### Setting the volume per atom of InAg9AuSn (P4mm) through adjustment of the strain along [001] under uniaxial stress

The aim is to find the strain along [001] under uniaxial stress at which the volume per atom of InAg9AuSn (P4mm) reaches 18.175 Å³, to within 0.009 Å³. This is answered with r2SCAN calculations in VASP. The set of permitted settings is limited to -2, -1, 0, +1 and +2 %, and any run must use one of these.

At 0 %, the starting point, the result is 18.196 Å³. It is known that stretching a crystal usually gives it more volume. With the present value too high, the search therefore moves to -2 %, which returns 18.127 Å³.

The last two points, joined by a straight line, meet the target at around -0.6 %. Taking the nearest available setting, -1 %, the result is 18.153 Å³. Linear interpolation between the results for -1 % and 0 % reaches the target of 18.175 Å³ at about -0.5 %, which is not an available setting. Neither neighbour lies within tolerance, and the nearer result is that of 0 %, at 18.196 Å³.